Which of 12 films with (100) faces has an electron affinity of 2.2 eV, to within 0.1 eV? To answer this, the electron affinity is calculated with PBE in SIESTA for one candidate at a time.

The candidates, together with their band gaps from earlier calculations, are listed below.

```json
[
  {"candidate": "La4S3N2(100)", "crystal structure": "Pnnm", "film": "6.8 Å", "band gap (eV)": 1.6},
  {"candidate": "Zn4CdTe5(100)", "crystal structure": "I-4m2", "film": "6.6 Å", "band gap (eV)": 1.8},
  {"candidate": "HfGeO4(100)", "crystal structure": "Cmmm", "film": "13.1 Å", "band gap (eV)": 0.9},
  {"candidate": "GeO2(100)", "crystal structure": "P4_12_12", "film": "5.0 Å", "band gap (eV)": 3.2},
  {"candidate": "MgCd4Te5(100)", "crystal structure": "Imm2", "film": "7.0 Å", "band gap (eV)": 1.8},
  {"candidate": "Ga2Te5(100)", "crystal structure": "I4/m", "film": "7.9 Å", "band gap (eV)": 1.2},
  {"candidate": "Nb2S5(100)", "crystal structure": "C2", "film": "11.7 Å", "band gap (eV)": 0.7},
  {"candidate": "AlGa2SbAs2(100)", "crystal structure": "Imm2", "film": "8.4 Å", "band gap (eV)": 0.8},
  {"candidate": "Al4GaP5(100)", "crystal structure": "I-4m2", "film": "3.9 Å", "band gap (eV)": 2.2},
  {"candidate": "LuYV2O8(100)", "crystal structure": "I-4m2", "film": "3.6 Å", "band gap (eV)": 3.2},
  {"candidate": "YScO3(100)", "crystal structure": "Pnma", "film": "8.6 Å", "band gap (eV)": 3.4},
  {"candidate": "MgZn3Cd2O6(100)", "crystal structure": "C2", "film": "15.2 Å", "band gap (eV)": 1.0}
]
```

In earlier results for films with (100) faces, the band gap and the electron affinity mostly move in opposite directions, those with a larger band gap having a smaller electron affinity. This serves as a guide to the choice.

The search begins with LuYV2O8(100), whose electron affinity is calculated to be 3.7 eV. This result is too high, so a crystal with a larger band gap is taken next: YScO3(100), with a band gap of 3.4 eV. It gives 2.2 eV. The result matches the target of 2.2 eV, so this crystal is the one sought.